We search 9 crystals that contain oxygen for a band gap of 6.63 eV. The tolerance is 0.20 eV. Candidates are calculated one after the other with G0W0@PBE in VASP 6.6.1. The crystal structures were relaxed with r2SCAN beforehand.

For each candidate, the known mean atomic mass is given below.

```json
[
  {"candidate": "NaHf2BiO6 (P4/mmm)", "mean atomic mass (u)": 68.49},
  {"candidate": "HfTiO4 (R-3m)", "mean atomic mass (u)": 48.39},
  {"candidate": "BaTi2SnO6 (Amm2)", "mean atomic mass (u)": 44.78},
  {"candidate": "HfSnO4 (P-4m2)", "mean atomic mass (u)": 60.20},
  {"candidate": "NaCNO (R3m)", "mean atomic mass (u)": 16.25},
  {"candidate": "Ba2TiPbO6 (Fm-3m)", "mean atomic mass (u)": 62.57},
  {"candidate": "KLaTi2O6 (Fm-3m)", "mean atomic mass (u)": 36.97},
  {"candidate": "ZrO2 (I4_1/amd)", "mean atomic mass (u)": 41.07},
  {"candidate": "Sr2GaSbO6 (Fm-3m)", "mean atomic mass (u)": 46.27}
]
```

Among crystals that contain oxygen, those with a higher mean atomic mass mostly have a smaller band gap, according to earlier results. The search uses this trend.

The first candidate is Ba2TiPbO6. Its band gap comes out at 2.43 eV. Since this is too low, a crystal with a lower mean atomic mass is taken next: NaCNO, with a mean atomic mass of 16.25 u, which gives 7.69 eV. Since the value is too high, we try KLaTi2O6. Its mean atomic mass of 36.97 u is higher. The result is 3.15 eV. We report a negative result. Based on the data and the selection rule, the sought crystal should have a mean atomic mass from 16.25 u to 36.97 u. The remaining candidates all lie outside this interval. NaCNO came closest, with 7.69 eV.